Selecting one of the crystals of three elements by its elastic constant C44

One at a time, candidates from 10 crystals of three elements are calculated with PET-MAD-S 1.6 in UPET 0.3.1, until one shows an elastic constant C44 of 15.0 GPa within 3.0 GPa.

The table below lists the volume per atom of every candidate, taken from earlier calculations.

```
candidate     structure  volume per atom (Å³)
TlAgSe2           I-42d                  29.1
Mg5Cd3S8           P3m1                  23.7
MgSnN2             P3m1                  14.1
ZrNF       half-Heusler                  11.5
MoTe2O9          P4/mmm                  13.6
TiZnCl6             R-3                  21.9
Ge4TeSe3            R3m                  25.3
In4CN3            Pm-3m                  12.9
CuAuSn2              R3                  20.9
Sc3BN4           I4/mmm                  10.5
```

The choice is guided by a trend seen in earlier results for crystals of three elements: those with a larger volume per atom mostly show a lower elastic constant C44.

The first candidate is In4CN3, with an elastic constant C44 of 104.8 GPa. Too high, so TlAgSe2 is tried next, with a larger volume per atom of 29.1 Å³. Its result is 17.6 GPa. Since the value is within the tolerance, this crystal is the answer, and no further crystals need to be checked.